We determine the biaxial strain in the (001) plane at which ScN (rock salt) attains a maximum zone-centre phonon frequency without LO shift of 334 cm⁻¹ to within 2 cm⁻¹, using SevenNet-l3i5 in SevenNet 0.13.0. The accessible settings are restricted to 0, +0.75, +1.5 and +2.25 %.

The first run, at 0 %, gives 303 cm⁻¹. The first run used a setting at one end of the available range and gave a value below the target, so only settings on one side remain. The next run, at +0.75 %, gives 313 cm⁻¹. A linear estimate from the last two points places the target near +2.33 %. We run the closest setting, +2.25 %, and obtain 333 cm⁻¹. The result is close enough to the target of 334 cm⁻¹, so no further runs are needed.